# Matching a target minimum direct gap within a set of crystals of space group R3m

Among 17 crystals of space group R3m, one with a minimum direct gap of 2.958 eV, within 0.200 eV, was searched for by calculating candidates one by one with PBE0@PBE in GPAW. For the geometries, we relied on an earlier relaxation with PBE+D3(BJ). The table below lists the known mean atomic mass of each candidate.

```
candidate  mean atomic mass (u)
Mg2PCl                     28.8
In2PI                      96.9
NaHS                       18.7
GaSe                       74.3
MoSeS                      69.0
Mg2PI                      51.6
In2PBr                     85.1
ZnSnSe2                    85.5
LiBiNF                     62.2
Sb2Te2S                   106.2
AlBPN                      20.7
LuAgH2F2                   53.8
BiSbS3                     85.4
MoSe2                      84.6
LiPO3                      17.2
CaMgPCl                    32.7
RbNaI2O8                   40.9
```

Earlier results for crystals of space group R3m show that those with a higher mean atomic mass mostly have a smaller minimum direct gap, and this trend guided the choice of candidates.

The first candidate, LuAgH2F2, gives a minimum direct gap of 4.916 eV. With the value above the target, we turned to In2PI, whose mean atomic mass is higher at 96.9 u, giving 2.111 eV. Assuming a linear relation between the last two points, the target corresponds to a mean atomic mass of roughly 83.9 u. Among the candidates left, MoSe2 is closest at 84.6 u, and it yields 2.680 eV. From the last two results, a straight line meets the target at a mean atomic mass of roughly 78.6 u. Among those left, GaSe is nearest with 74.3 u, and its result is 1.951 eV. Moving away from the target, the result of GaSe shows that the mean atomic mass is not the only relevant factor. We continued with further candidates. Next, LiBiNF was chosen for its lower mean atomic mass of 62.2 u, since the previous value was too low. It yields 3.153 eV. Since its value matches the target of 2.958 eV within the tolerance, this crystal is the one that was looked for.